This search goes through 10 crystals of space group P3m1, calculating one mean nearest-neighbour distance at a time with r2SCAN in VASP, until one comes within 0.0200 Å of 2.8267 Å.

Before the search begins, the mean atomic mass is known for every candidate. The table lists these values.

```
candidate,mean atomic mass (u)
NbSi2C3,30.9
Al5InN6,27.8
RhPbAsP,104.0
Al5GaP2N4,26.9
Si3Ge2Sn,58.0
Y2Au2GeSn,127.2
ZrMoCN,53.3
GaIn4B3N8,42.1
In2BAsP2,62.9
HfTi4NbC6,44.6
```

Among crystals of space group P3m1, earlier results suggest that the mean nearest-neighbour distance is mostly larger when the mean atomic mass is higher. The search makes use of this trend.

The search starts with GaIn4B3N8, which gives 1.7943 Å. Since the result is below the target, we look for a higher mean atomic mass. Y2Au2GeSn, at 127.2 u, gives 2.8129 Å. Since this is close enough to 2.8267 Å, we have found the crystal and stop here after two runs.